At which biaxial strain in the (0001) plane does the volume per atom of Zr2Hf2NbN5 (R3m) reach 11.36 Å³, within 0.03 Å³? This is determined by calculations with PBE in the unnamed code. Runs are possible only at the following settings: -4.5, -3, -1.5 and 0 %.

A first run at 0 % gives 11.71 Å³. Result so far: too high. It is known that stretching a crystal usually gives it more volume. Accordingly, −3 % was run next and gave 11.34 Å³.

Result accepted: −3 % gives 11.34 Å³, after two runs in all. For exactly 11.36 Å³, interpolation between runs gives about −2.84 %.